Which share of Cd replaced by Mg brings the density of Cd3Hg2Te3S2 (Cm) to 5.91 g/cm³, within 0.07 g/cm³? Calculations with LDA, done in the unnamed code, settle this. Calculations can be done at 0, 33.3, 66.7 and 100 % and at no other setting.

At 100 %, the first run gives 5.40 g/cm³.

The value from the first run is too low. That run used an extreme setting, so only one direction is left. We take 66.7 % next. The result is 5.87 g/cm³.

The result is close enough to the target. No further run is needed.